# Setting the minimum direct gap of Y2TaNbO8 (Immm) by varying the pressure

Calculations with HSE06@PBE in GPAW 26.7.0 are used to find the pressure at which Y2TaNbO8 (Immm) has a minimum direct gap of 4.579 eV, to within 0.020 eV. Structures relaxed previously with PBE were used for these calculations. No settings other than 0, 5, 10 and 20 GPa were considered in the runs.

A first run at 5 GPa gives 4.464 eV. As the result is too low and its dependence on the setting is not yet known, 0 GPa is tried as a second point. It yields 4.410 eV. A straight line through the last two runs reaches the target at about 15.6 GPa. The nearest available setting, 20 GPa, gives 4.633 eV. As the target falls between the values obtained at 5 GPa and 20 GPa, 10 GPa is chosen next, lying between them. The result is 4.519 eV. The target of 4.579 eV falls between the results for 10 GPa and 20 GPa, which are adjacent settings, yet neither result is within the tolerance. 20 GPa comes closest, at 4.633 eV. A straight line between the two results gives about 15.3 GPa.